The task is to find which of 13 crystals of space group Fmmm has a volume per atom of 17.8 Å³, within 0.6 Å³. The volume per atom is calculated for one candidate at a time with PBE in VASP. The following table lists the mean atomic mass, already known, for each candidate.

\begin{tabular}{lr}
\hline
candidate & mean atomic mass (u) \\
\hline
WC & 98 \\
Ti2NbC3 & 37 \\
Ba2Ho3Te & 150 \\
Be & 9 \\
Si2C & 23 \\
Ti4Ru & 59 \\
Ti4Ta & 74 \\
Mg3SeS2 & 36 \\
Zr & 91 \\
Zr2C & 65 \\
Zn & 65 \\
AlClF2 & 25 \\
Mg2C & 20 \\
\hline
\end{tabular}

The selection relies on a trend seen in earlier results for crystals of space group Fmmm: a higher mean atomic mass mostly accompanies a larger volume per atom.

1. The search begins with Be, which gives 7.9 Å³.
2. As the result lies below the target, Ti4Ru is chosen next for its higher mean atomic mass of 59 u. It yields 16.3 Å³.
3. This is below the target, so a crystal with a higher mean atomic mass is taken next: Zn, with a mean atomic mass of 65 u. It gives 16.4 Å³.
4. With the value too low, the next choice is Ti4Ta, whose mean atomic mass of 74 u is higher. The calculation gives 17.5 Å³.

The calculation for Ti4Ta yields 17.5 Å³ and thereby meets the target, after four runs.